A target band gap among crystals of space group Fm-3m

The search here runs through 15 crystals of space group Fm-3m, looking for a band gap of 3.657 eV within 0.200 eV. Each candidate is calculated in turn with PBE, using GPAW. For every candidate, the formation energy is known from previous calculations:

```
candidate   formation energy (eV/atom)
Rb2SnBr6                        -1.321
Sr2SnPbO6                       -1.873
Cs2TlBiI6                       -1.087
ZrHf6TiN8                       -1.687
K2ReCl6                         -1.335
Cs2NaLaCl6                      -2.207
Ba2TiPbO6                       -2.363
Li6MnCl8                        -1.702
Ba2TaAlO6                       -2.958
Mg7Ta                            0.172
Cs2ScInF6                       -3.057
K3PBr6                          -1.186
Li3As                           -0.694
ScTaGe2O6                       -1.972
SrTi2SnO6                       -2.644
```

A useful pattern holds for crystals of space group Fm-3m in earlier results: a higher formation energy mostly comes with a smaller band gap.

First up is ZrHf6TiN8, with a result of 0.000 eV. Below the target, then. Next in line is Cs2ScInF6, chosen for its lower formation energy of -3.057 eV/atom, and it gives 4.156 eV. Joining the last two results with a straight line points to a formation energy of roughly -2.893 eV/atom. That makes Ba2TaAlO6, with -2.958 eV/atom, the next choice. It returns 3.558 eV. This crystal fits, and the search ends here.